The task is to find, among 16 crystals that contain boron, a crystal with a Debye temperature of 519 K, to within 30 K, calculating one candidate at a time with PET-OMAD-S in UPET 0.3.1.

To start with, this is the mean nearest-neighbour distance of each candidate from earlier calculations:

| candidate | mean nearest-neighbour distance (Å) |
|---|---|
| B4SbAs2P (Pmm2) | 2.0301 |
| ScAl2B5As8 (Cm) | 2.1734 |
| B3P2N (Imm2) | 1.7140 |
| ScB3N4 (P-43m) | 1.6890 |
| ScRh3B (Pm-3m) | 2.2025 |
| BAs (zinc blende) | 2.0689 |
| In2BSb3 (I-4m2) | 2.5859 |
| Al5BN6 (P31m) | 1.7622 |
| GaAg2BS4 (I-4) | 2.1210 |
| AlIn6BP6N2 (Imm2) | 2.1562 |
| Ga3B2P5 (R3m) | 2.1169 |
| AlInB3N5 (Cm) | 1.6632 |
| TaNb2B6 (R-3m) | 1.9971 |
| Ta4BC (P4/nbm) | 2.4260 |
| Al6GaBAs8 (P-42m) | 2.3482 |
| InBAs2 (R3m) | 2.2264 |

Among earlier results for crystals that contain boron, those with a larger mean nearest-neighbour distance mostly have a lower Debye temperature, so that is what guides the choice here. Beginning with ScB3N4, we get a Debye temperature of 1019 K. The result is too high, so a crystal with a larger mean nearest-neighbour distance comes next: AlIn6BP6N2, with a mean nearest-neighbour distance of 2.1562 Å. It gives 347 K. A straight line through the last two results puts the target at a mean nearest-neighbour distance of about 2.0366 Å. Among the candidates left, B4SbAs2P comes nearest with 2.0301 Å, and it gives 604 K. Drawing a straight line through the last two points, the target should sit near a mean nearest-neighbour distance of 2.0718 Å. The closest remaining candidate is BAs, at 2.0689 Å, which gives 624 K. The rule of thumb let us down with BAs, whose result moved away from the target. The mean nearest-neighbour distance is only part of the picture, and we continue. We're above the target, so we pick GaAg2BS4, whose mean nearest-neighbour distance of 2.1210 Å is larger. That gives 273 K. We're below the target, so we pick Ga3B2P5, whose mean nearest-neighbour distance of 2.1169 Å is smaller. That gives 510 K. This is the one we wanted, and the search ends after six runs.